### Finding the pressure that gives HfMoN2 (P-6m2) a chosen density

The aim here is to find the pressure at which HfMoN2 (P-6m2) has a density of 12.053 g/cm³, within 0.040 g/cm³. The density was calculated with PET-OMAD-S in UPET 0.3.1. Only the settings 0, 5, 10 and 15 GPa are accessible in these calculations.

The first run, at 0 GPa, gives 11.777 g/cm³.

Our value is too low. We know that pressure raises the density, so the next setting to try is 10 GPa, and it yields 12.169 g/cm³.

The linear estimate based on the last two runs is about 7.0 GPa. At 5 GPa, the nearest setting available, the result is 11.978 g/cm³.

No available setting meets the tolerance. The results for 5 GPa and 10 GPa, which are neighbours, bracket the target of 12.053 g/cm³, and of the two, 5 GPa comes closest with 11.978 g/cm³. Linear interpolation puts the target at about 7.0 GPa.